# Finding the share of La replaced by Y that gives La2TaNbO8 (C2) a target density

The task is to find the share of La replaced by Y at which La2TaNbO8 (C2) has a density of 6.775 g/cm³, to within 0.010 g/cm³. The calculations use PBEsol in CP2K 2026.2. Only 0, 25, 50, 75 and 100 % can be chosen as settings for a run.

The first run, at 25 %, gives 6.829 g/cm³.

Too high. With only one point we do not yet know which way to move, so we run at 50 % and get 6.770 g/cm³. Since this lies within the tolerance, we stop here.